### Searching crystals that contain yttrium for a target volume per atom

Target: a volume per atom of 18.337 Å³, within 0.300 Å³, among 9 crystals that contain yttrium. Candidates are computed one by one using PBE in CP2K.

Known values of the mean atomic mass for the candidates:

```
candidate	structure	mean atomic mass (u)
YSc4N5	I4/mmm	33.9
YAlIr	Imma	102.7
LuYH6O6	P-6	26.1
YBi2ClO4	P4/mmm	75.8
Y2TaNbO8	P1	48.3
LaYH2O4	Pm	36.7
YAuPb	half-Heusler	164.4
YIn3N4	R-3m	61.2
YAl2	cubic Laves	47.6
```

The choice is guided by earlier results for crystals that contain yttrium: where the mean atomic mass is higher, the volume per atom is mostly larger. The search begins with YSc4N5, at 12.252 Å³. Below the target, hence YBi2ClO4 next, whose mean atomic mass of 75.8 u is higher. Result: 17.535 Å³. Since the value is too low, we pick YAlIr with its higher mean atomic mass (102.7 u) and obtain 18.472 Å³. The target, 18.337 Å³, is met within tolerance, so the search ends with this crystal after three runs.